Finding the pressure that gives GaSbTeS2 (Imm2) the wanted density

The aim here is to find the pressure at which GaSbTeS2 (Imm2) has a density of 4.50 g/cm³, within 0.03 g/cm³. The calculations use r2SCAN in GPAW. The available runs cover 0, 1, 2, 3 and 4 GPa, and nothing in between or beyond.

At 0 GPa, the first result is 4.12 g/cm³.

The value so far is too low. Since pressure raises the density, the next setting to try is 2 GPa, which gives 4.51 g/cm³.

This is close enough to the target of 4.50 g/cm³, and the search ends after two runs.

An interpolation between the runs puts the exact value of 4.50 g/cm³ at about 1.95 GPa.